We look for the pressure that brings the change in volume per atom of Ca2AuN (Heusler) to -3.44 % within 0.40 %, calculating with r2SCAN in GPAW. Calculations are available only at the following settings: 2.5, 5, 7.5 and 10 GPa.

The first run, at 5 GPa, gives -6.00 %. The value lies below the target, and a single point does not tell the direction, so we try 7.5 GPa next and obtain -8.41 %. Assuming a straight-line dependence through the last two runs, the target would be met at about 2.3 GPa. At 2.5 GPa, the nearest available setting, the result is -3.24 %. The deviation from the target is now within the tolerance. The search therefore ends after three runs.

The table below lists all runs described above, in the order in which they were carried out.

| pressure (GPa) | change in volume (%) |
|---|---|
| 5 | -6.00 |
| 7.5 | -8.41 |
| 2.5 | -3.24 |